Screening crystals of space group Pm that contain tin for a wanted density

The question is which of 9 crystals of space group Pm that contain tin reaches a density of 5.2 g/cm³, to within 0.1 g/cm³. Each candidate is calculated in turn using MACE-MPA-0 in MACE. Each candidate's mean atomic mass is known in advance and is given in the following table.

```
candidate     mean atomic mass (u)
Ni4SiSn3                        77
Mg3ZnSn2O8                      36
SiGe3Sn4                        90
AgAuPd4Sn4                     121
Cd3Ni2Ag2Sn3                   103
TiSnPb2O6                       68
MgIn2SnN4                       54
Si7Sn                           39
Ge3Sn3N8                        49
```

Among crystals of space group Pm that contain tin, a higher mean atomic mass has mostly come with a higher density in earlier results. The search used this to decide which candidate to try.

1. The first candidate is Ni4SiSn3, and its density comes out as 8.2 g/cm³.
2. This is too high, so a crystal with a lower mean atomic mass is next: Mg3ZnSn2O8, whose mean atomic mass is 36 u. It gives 5.1 g/cm³.

The search stopped here, since this crystal gives the required value within the tolerance.